# Target mean nearest-neighbour distance of YPO4 (I4_1/amd) and the shear strain between [100] and [001] that yields it

We search for the shear strain between [100] and [001] at which the mean nearest-neighbour distance of YPO4 (I4_1/amd) reaches 1.6669 Å within 0.0005 Å, using PBEsol calculations in the unnamed plane-wave code. The available settings are limited to 0, +2.25, +4.5 and +6.75 %.

The search begins at +2.25 %, which gives 1.6702 Å. The value exceeds the target. To find the direction, we run a second calculation at +6.75 %, which gives 1.6636 Å.

From a straight line through the two most recent runs, the target lies at roughly +4.5 %. At +4.5 %, the closest available setting, we find 1.6669 Å. The result meets the target of 1.6669 Å within the tolerance, so the search stops after three runs.